I went looking among 11 crystals that contain barium for one with a formation energy of −1.4588 eV/atom (tolerance 0.1000 eV/atom), running GPAW with r2SCAN on one candidate after another. The table below lists the volume per atom of each candidate, which I took from earlier calculations.

| candidate | structure | volume per atom (Å³) |
|---|---|---|
| Ba2Sb | I4/mmm | 43.9 |
| Ba2Si | antifluorite | 43.0 |
| Ba2ZrSnO6 | Fm-3m | 14.4 |
| BaSr2Zr3O9 | P4/mmm | 14.4 |
| CsBaH3 | cubic perovskite | 28.1 |
| Ba2AgSb | Heusler | 36.4 |
| BaSrHf2O6 | P4/mmm | 14.3 |
| BaO2 | I4/mmm | 16.8 |
| BaHgAsF | P4/nmm | 23.7 |
| BaSnS2 | P2_1/c | 29.8 |
| BaP | P-6m2 | 34.2 |

Earlier results for crystals that contain barium show that those with a larger volume per atom mostly have a higher formation energy, so I used that to guide my choice.

The first crystal I calculated was BaSrHf2O6, which gave −3.6225 eV/atom. Too low. Next I took BaP, whose volume per atom is larger (34.2 Å³), and got −1.1447 eV/atom. A straight line through the last two results puts the target at a volume per atom of about 31.7 Å³. Of the crystals left, BaSnS2 comes nearest (29.8 Å³), and it gave −1.5123 eV/atom. So this one fits, and I did not need to look further.